# Transverse strain of Al4AsP3 (R3m) as a function of strain along [11-20] under uniaxial stress

Task: find the strain along [11-20] under uniaxial stress that brings the transverse strain of Al4AsP3 (R3m) to 0.116 % (tolerance 0.030 %). Method: PET-OMAD-S+D3(BJ), program: UPET 0.3.1. The set of settings for which results can be obtained is limited to -1, -0.5, +0.5 and +1 %.

A first calculation at +1 % returns −0.291 %.

The value so far is too low. Since a crystal that is stretched in one direction usually shrinks across it, the next run uses +0.5 %. It gives −0.148 %.

A straight line through the last two runs reaches the target at about −0.42 %. The nearest available setting is −0.5 %, which gives 0.132 %.

The tolerance is met, so no further run is needed.